**Setting the biaxial strain in the (001) plane to reach a chosen volume per atom in CoCu5Pt (Cm)**

The task is to set the biaxial strain in the (001) plane so that the volume per atom of CoCu5Pt (Cm) is 12.2 Å³, give or take 0.1 Å³. We use PET-OMat-S calculations in UPET 0.3.1. Only the following settings are possible for the runs: -1, 0, +1 and +2 %.

The first run is at 0 %. It gives 12.4 Å³. It is known that stretching a crystal usually gives it more volume. The current value is too high, so the next setting was -1 %. This run gave 12.2 Å³. This is within the tolerance, and the search is finished.